We search 10 crystals of space group P1 for a transverse speed of sound of 3.09 km/s, allowing 0.08 km/s either way. One candidate at a time, the transverse speed of sound is calculated with SevenNet-l3i5+D3(BJ) in SevenNet. From earlier calculations, we already know the mean nearest-neighbour distance of each candidate. The table below lists these values.

| candidate | mean nearest-neighbour distance (Å) |
|---|---|
| ZrSi3Sn2O12 | 1.718 |
| Mg3Ti2ZnSi2O12 | 1.782 |
| AlInPO5 | 1.687 |
| Al5Ga2InSb4As4 | 2.526 |
| Al5GaIn2Sb4As4 | 2.533 |
| Al3InP2O10 | 1.672 |
| Hf3TiSe8 | 2.605 |
| Ta6NbSbN8O8 | 1.949 |
| AlIn3P2O10 | 1.707 |
| ZrNb2Si3O12 | 1.701 |

We can use what earlier results tell us about crystals of space group P1. In these, the ones with a larger mean nearest-neighbour distance mostly have a lower transverse speed of sound, and this steers the search.

The search opens with AlIn3P2O10, whose calculated transverse speed of sound is 2.84 km/s.

We are too low, which points to a crystal with a smaller mean nearest-neighbour distance. With 1.672 Å, Al3InP2O10 fits, and it gives 4.09 km/s.

The result is above the target. We therefore move to a larger mean nearest-neighbour distance and try ZrNb2Si3O12 (1.701 Å), which gives 2.10 km/s.

The result is below the target. We therefore move to a smaller mean nearest-neighbour distance and try AlInPO5 (1.687 Å), which gives 3.03 km/s.

AlInPO5 comes out at 3.03 km/s, which meets the target, so we can stop here after four runs.